This section concerns the pressure needed for the lattice parameter a of LaTaSi2O8 (I-4m2) to reach 6.828 Å, within a tolerance of 0.005 Å. I ran PBEsol calculations in the unnamed plane-wave code at successive settings. Calculations can be carried out only at the following settings: 0, 2.5, 5 and 7.5 GPa.

The initial calculation at 7.5 GPa resulted in 6.769 Å. The value obtained so far was too low. Since pressure usually shortens the lattice parameters, I chose 5 GPa as the next setting, which gave 6.799 Å. A straight line through the last two runs reaches the target at about 2.6 GPa. The nearest available setting is 2.5 GPa, which gave 6.831 Å. The result agrees with the target within the tolerance, and the search was complete after three runs.